Which of 12 crystals of four elements has a formation energy of -1.50 eV/atom, within 0.10 eV/atom? The candidates are calculated one by one with PBE+U in VASP. The table below lists the candidates together with their mean atomic masses, which are already known.

```
candidate,structure,mean atomic mass (u)
Gd2Al9RhIr2,Cmcm,75
Rb2CrI6O18,P-1,47
NaSrCoF6,P1,32
LuCr3Fe4O12,C2/m,37
GdGa4Fe9B,I4/mcm,63
Ca2YFe3O8,P4/mmm,33
SrFeCuF6,P-31c,36
NaZr2CoF11,C2/m,32
Y2TiNiO6,P2_1/c,38
Ca4ZrCr3O12,Cmmm,30
MnTlNiO4,Imma,55
MgZn3Cr8O16,Cm,32
```

Within crystals of four elements, earlier results show a higher formation energy mostly accompanying a higher mean atomic mass, which guides the selection.

The first crystal calculated is NaSrCoF6, with the result -3.09 eV/atom. With the value too low, MnTlNiO4 is chosen next for its higher mean atomic mass of 55 u. Its result is -1.46 eV/atom. Having reached the target after two runs, the search ends with this crystal.